Using SevenNet-l3i5+D3(BJ) in SevenNet 0.13.0, I look for the biaxial strain in the (001) plane at which the mean nearest-neighbour distance of WMoSe2S2 (Pm) equals 2.433 Å, within 0.001 Å. I can only run the calculations at -4.5, -3, -1.5 and 0 %, so the answer must be picked from these settings.

I start at 0 % and get 2.449 Å.

The value so far is too high. Since stretching a crystal usually moves its atoms apart, I know which side to search on, and I try −1.5 % next. It gives 2.441 Å.

According to a linear estimate from the last two runs, about −3.0 % should hit the target. The nearest available choice is −3 %. It yields 2.433 Å.

This is within the tolerance of the target, so I stop here after three runs.